# Search for a target change in volume per atom among lead-doped crystals

This section identifies which of 13 lead-doped crystals has a change in volume per atom of 2.03 %, within 0.20 %. The change in volume per atom is calculated for one candidate at a time with MACE-MPA-0+D3(BJ) in MACE.

Values of distance to the site's neighbours for the candidates, obtained in earlier calculations, are collected in the table below.

```
candidate   crystal structure                                                              defect  mean distance to neighbours (Å)
GaInO3                    R32                                          Pb-doped, cell of 40 atoms                            2.230
Li4AgF5                  R-3m                                          Pb-doped, cell of 40 atoms                            2.554
In6Te3Se2S               P3m1                                          Pb-doped, cell of 48 atoms                            2.812
Al4Se3S                  P3m1  Pb-doped, +3% biaxial strain in the (0001) plane, cell of 32 atoms                            2.731
Al2SiO5                   P-1                                          Pb-doped, cell of 32 atoms                            2.178
AlGaCu2O4               P-3m1                                          Pb-doped, cell of 32 atoms                            2.177
InTe                 P6_3/mmc                                          Pb-doped, cell of 32 atoms                            2.919
In3AgP2Se2              P-4m2                                          Pb-doped, cell of 32 atoms                            2.679
Ga3InSe2S2               P3m1                                          Pb-doped, cell of 32 atoms                            2.629
BiSbTe2                  P3m1                                          Pb-doped, cell of 36 atoms                            3.033
Al4AsP3                  Amm2                                          Pb-doped, cell of 32 atoms                            2.634
Bi2Sb2Te5S                 Cm                                          Pb-doped, cell of 30 atoms                            3.182
AlPO4                  C222_1                                          Pb-doped, cell of 24 atoms                            2.281
```

Earlier results for lead-doped crystals show that those with a larger distance to the site's neighbours mostly have a smaller change in volume per atom. This trend guides the choice of candidates.

The first candidate is Pb-doped In6Te3Se2S, with a change in volume per atom of 0.45 %.

This is too low, so a crystal with a smaller distance to the site's neighbours is taken next: Pb-doped In3AgP2Se2, whose distance to the site's neighbours is 2.679 Å. It gives 1.01 %.

By a linear estimate, the target corresponds to a distance to the site's neighbours of about 2.437 Å. Pb-doped Li4AgF5, whose distance to the site's neighbours of 2.554 Å is nearest among the remaining candidates, yields 2.08 %.

With its result inside the tolerance, this crystal is the one sought, and no further candidates are examined.